The target is a band gap of 0.536 eV, within 0.090 eV, among 16 crystals that contain aluminium. Each candidate's band gap is calculated in turn with PBE in FLEUR MaX-R8.1. These values rest on structures relaxed with PBEsol.

For every candidate, the mean atomic mass is known in advance:

| candidate | structure | mean atomic mass (u) |
|---|---|---|
| Al3NiIrRu | P3m1 | 72 |
| AlInAs2 | R3m | 73 |
| Al4Ni3 | C2/m | 41 |
| AlAg12SiSb2 | Fmm2 | 100 |
| YScAl2N4 | P1 | 30 |
| AlIn2P3 | P3m1 | 58 |
| Al3GaTe4 | I-42m | 83 |
| AlRu | NiAs type | 64 |
| Ga3AlN4 | P-43m | 37 |
| AlIn2N3 | I-4m2 | 50 |
| ScAl2BiO6 | P-3m1 | 40 |
| AlBiS3 | R3c | 66 |
| NdAl3NiPd | P6_3/mmc | 65 |
| Al2InAs3 | P3m1 | 66 |
| TiAl2Ru | Heusler | 51 |
| AlGa5N6 | P31m | 38 |

Among crystals that contain aluminium, a higher mean atomic mass has mostly gone with a smaller band gap in earlier results. That guided the choice here.

I started with AlRu. Its band gap comes out as 0.000 eV. The value is too low, so a lower mean atomic mass is needed. TiAl2Ru, at 51 u, gives 0.000 eV. The result is below the target, so I took ScAl2BiO6, with a lower mean atomic mass of 40 u. It gives 1.988 eV. The last two results give a linear estimate of about 48 u for the mean atomic mass. Among the remaining candidates, AlIn2N3 is nearest at 50 u. It gives 0.554 eV. So this crystal is the one that was wanted, and no further candidates need to be checked.